The aim is to find, among 15 crystals that contain sulfur, one with a band gap of 4.30 eV ± 0.10 eV. Candidates are calculated one by one with HSEsol in the unnamed plane-wave code. All structures had first been relaxed using r2SCAN.

Known values of the mean atomic mass for all candidates:

```
candidate          mean atomic mass (u)
Mg2Zn2CdS5 (Imm2)                    45
Cd3TeS2 (P3m1)                       88
TaCu3S4 (P-43m)                      62
Zn2SeS (I-42d)                       60
Ca2MgS3 (Cc)                         33
Zn3TeS2 (P3m1)                       65
Hg2SnPbS4 (Cmmm)                    107
Sn4TeSe2S5 (Cm)                      77
Ge4TeSe2S5 (Cm)                      61
GeSb2S4 (I-4m2)                      63
Cd2SeS (I-42d)                       84
NaCrS2 (R-3m)                        35
Pb3Se2S (Immm)                      135
TaSbS2 (P-6m2)                       92
GeSnS4 (I-4)                         53
```

Earlier results for crystals that contain sulfur show that those with a higher mean atomic mass mostly have a smaller band gap. This guides the choice.

First candidate: Ge4TeSe2S5. Result: 0.00 eV.

Too low. Next is Ca2MgS3, whose mean atomic mass is lower at 33 u. The result is 4.36 eV.

This crystal is the one that was looked for.